Task: among 9 crystals of space group I4/mmm that contain oxygen, find one with a minimum direct gap of 2.0 eV ± 0.1 eV. Candidates are calculated one by one with PBE in Quantum ESPRESSO.

For reference, the formation energy of each candidate, known from previous calculations, is tabulated here.

| candidate | formation energy (eV/atom) |
|---|---|
| Nb2O5 | -2.570 |
| Nb2PbAs2O9 | -1.732 |
| Zr3Ti2O10 | -3.084 |
| Ca4ZnO5 | -2.572 |
| Ba2HfO4 | -3.125 |
| SrLi2Ta2O7 | -2.807 |
| Sc2SeO2 | -2.872 |
| Sc2SO2 | -2.880 |
| Ta2PbAs2O9 | -1.826 |

Among crystals of space group I4/mmm that contain oxygen, earlier results indicate that a higher formation energy mostly goes with a smaller minimum direct gap. The choice of candidates was guided by this.

Starting with Ba2HfO4, a minimum direct gap of 3.7 eV is obtained.

Too high. Next is Ta2PbAs2O9, whose formation energy is higher (-1.826 eV/atom). Result: 1.9 eV.

With this result the search ends, since this crystal is the one being looked for.